Matching a required volume per atom within crystals that contain hafnium

Objective: identify which of 12 crystals that contain hafnium has a volume per atom of 18.104 Å³, within 0.400 Å³. The volume per atom is calculated with PET-OMat-S in UPET 0.3.1, one candidate at a time.

The table below gives the mean atomic mass of every candidate, which is known beforehand.

| candidate | mean atomic mass (u) |
|---|---|
| HfPtSn (half-Heusler) | 164.1 |
| Zr3Hf3C2N2 (Pm) | 86.1 |
| Zr2HfCN2 (I4/mmm) | 66.8 |
| BaNaHfBiO6 (F-43m) | 64.4 |
| HfNbV2O8 (P2) | 41.8 |
| Hf2Si3C5 (P3m1) | 50.1 |
| ZrHfN (Pmn2_1) | 94.6 |
| Hf2TlC (P6_3/mmc) | 143.3 |
| Hf4Al2CN (P-3m1) | 99.2 |
| HfGeO4 (Cmmm) | 52.5 |
| HfNbAl6 (C2/m) | 54.2 |
| DyZrHf2 (Pmm2) | 152.7 |

Earlier results for crystals that contain hafnium show that a higher mean atomic mass mostly goes with a larger volume per atom. This guides the choice among crystals that contain hafnium.

The search starts with BaNaHfBiO6, which gives 14.770 Å³.

To raise the value, a crystal with a higher mean atomic mass is taken: Hf4Al2CN, at 99.2 u. Its result is 16.278 Å³.

From a straight line through the two latest results, the target corresponds to a mean atomic mass of about 141.3 u. The next candidate is Hf2TlC, at 143.3 u, with a result of 17.985 Å³.

This crystal is the one sought. The search is complete.